### Finding a target formation energy among crystals that contain scandium

Candidates are 10 crystals that contain scandium. Want formation energy at -2.427 eV/atom, within 0.100 eV/atom. PBE in GPAW, one at a time.

Volume per atom of the candidates, from earlier calculations:

\begin{tabular}{lr}
\hline
candidate & volume per atom (Å³) \\
\hline
ScZr2TaO8 (I-4) & 11.259 \\
Sc2SnPbO6 (R-3) & 14.467 \\
NaScSn (half-Heusler) & 26.030 \\
NaScAg2P2 (P-62m) & 18.443 \\
Ba2ScNbO6 (P4/mmm) & 14.314 \\
Sc3FeC4 (Immm) & 11.135 \\
ScAuTeS (R3m) & 27.893 \\
ScFeTe3 (cubic perovskite) & 26.796 \\
ScSn3As4 (Pm-3m) & 23.621 \\
Sc3AlN (Pm-3m) & 17.174 \\
\hline
\end{tabular}

For crystals that contain scandium, a larger volume per atom mostly goes with a higher formation energy. That is from earlier results. We use it to pick the next candidate.

ScFeTe3 first. Result: 0.128 eV/atom.

The value is too high. With a smaller volume per atom of 14.467 Å³, Sc2SnPbO6 is next and gives -2.360 eV/atom.

This is the one. We stop here.